Selecting from crystals of three elements by Debye temperature

Our target is a Debye temperature of 310 K, with a tolerance of 20 K, somewhere among 8 crystals of three elements. We calculate the candidates one by one with LDA in GPAW. The following table gives the known mean atomic mass of each candidate.

| candidate | mean atomic mass (u) |
|---|---|
| BaAgAs (P6_3/mmc) | 106.7 |
| SrTiO3 (cubic perovskite) | 36.7 |
| NbCu3S4 (P-43m) | 51.5 |
| Ti2AlB6 (R-3m) | 20.8 |
| InAsO4 (I4_1/a) | 42.3 |
| ZnAl2Se4 (I-4) | 62.2 |
| Cd3HgTe4 (P-43m) | 131.0 |
| SrMgO2 (R-3m) | 36.0 |

To choose the next candidate, the workflow relies on earlier results for crystals of three elements: in these, a higher mean atomic mass mostly comes with a lower Debye temperature.

1. The search begins with ZnAl2Se4, whose Debye temperature is 289 K.
2. That is too low, so the next candidate has a lower mean atomic mass: NbCu3S4, with 51.5 u. It gives 323 K.

Since this matches 310 K within the tolerance, the search ends with this crystal.